Task: tune the biaxial strain in the (100) plane until W2MoO9 (Cmmm) has a volume per atom of 14.1 Å³, within 0.1 Å³. All runs are PBEsol in Quantum ESPRESSO. The available settings are limited to -3, -1.5, 0, +1.5 and +3 %, and the answer must be sought among these.

We started at 0 % and got 14.9 Å³.

−3 % is the next setting to try, since the current value is too high and stretching a crystal usually gives it more volume. It comes out at 14.1 Å³. Close enough to 14.1 Å³, so we're done.